The question is which of 15 crystals of space group R-3c reaches a volume per atom of 9.797 Å³, to within 0.200 Å³. Each candidate is calculated separately with LDA, using Quantum ESPRESSO. We already know the mean atomic mass of each candidate. These values are listed here.

| candidate | mean atomic mass (u) |
|---|---|
| LaInO3 | 60 |
| LiBiO3 | 53 |
| Ba3NaBiO6 | 67 |
| Ti2O3 | 29 |
| Sr3W2O9 | 55 |
| Ca3W2O9 | 45 |
| GaBO3 | 26 |
| LiTaO3 | 47 |
| Al2O3 | 20 |
| NaPO3 | 20 |
| InBO3 | 35 |
| W2Pb3O9 | 81 |
| Cu5Mo | 69 |
| ScBO3 | 21 |
| Cr2O3 | 30 |

Earlier results for crystals of space group R-3c show that those with a higher mean atomic mass mostly have a larger volume per atom. This rule guides the choice of the next candidate. We start with Ca3W2O9, which gives 11.769 Å³. The value exceeds the target, so a crystal with a lower mean atomic mass comes next. For Ti2O3, with 29 u, the result is 9.935 Å³. This matches the target of 9.797 Å³ within the tolerance, so this crystal is the one we are looking for.